Which of 8 elemental crystals has a transverse speed of sound of 2.63 km/s, within 0.30 km/s? The search answers this by calculating one candidate at a time with PBE in SIESTA. The following table gives the volume per atom of each candidate. The values come from earlier calculations.

```
candidate  structure  volume per atom (Å³)
Mg              C2/m                22.825
Zr               fcc                23.349
Ir               fcc                14.541
Cd               fcc                22.547
Cd               hcp                21.946
Be               hcp                 7.815
Si           diamond                20.713
Be               fcc                 7.788
```

The choice of candidates is guided by earlier results. For elemental crystals, those with a larger volume per atom mostly have a lower transverse speed of sound. Candidate 1 is Cd (fcc), with a transverse speed of sound of 0.85 km/s. Too low a value calls for a smaller volume per atom. The next candidate is Si, at 20.713 Å³. The result is 5.26 km/s. A linear estimate from the last two results gives a volume per atom of about 21.807 Å³. The closest remaining candidate is Cd (hcp), with 21.946 Å³. Its result is 0.87 km/s. The search ends without a match. The results so far place the wanted volume per atom between 20.713 Å³ and 21.946 Å³. None of the untried candidates has a volume per atom in that range. The closest result is that of Cd (hcp), at 0.87 km/s. The search used three runs in total.